Among 11 crystals of space group P3m1, one is sought whose maximum atomic spin moment equals 1.113 μB within 0.100 μB. The candidates are calculated one after the other with rVV10 in the unnamed plane-wave code.

The table below lists the volume per atom of each candidate, as obtained in earlier calculations.

```
candidate	volume per atom (Å³)
VW3Se2S6	19.115
V2Sn2TeSeS6	22.794
VGe2BiS5	21.742
V2Ge2Te5	27.578
Mn2PCl	20.962
V2TeSe2S	21.605
Ti3VSe2S6	20.015
Mg2FeBr5Cl	25.497
VGe2PS5	19.524
PtReW2S8	18.923
V3WTe4S4	21.855
```

Since earlier results for crystals of space group P3m1 show that a larger volume per atom mostly accompanies a larger maximum atomic spin moment, this relation serves as a guide in choosing among the candidates. The first candidate is Ti3VSe2S6, whose maximum atomic spin moment comes out as 0.804 μB. As the value falls short of the target, the next candidate should have a larger volume per atom. This is V2TeSe2S, at 21.605 Å³, which gives 1.155 μB. The result matches the target of 1.113 μB within the tolerance, so this crystal is the one looked for, found after two runs.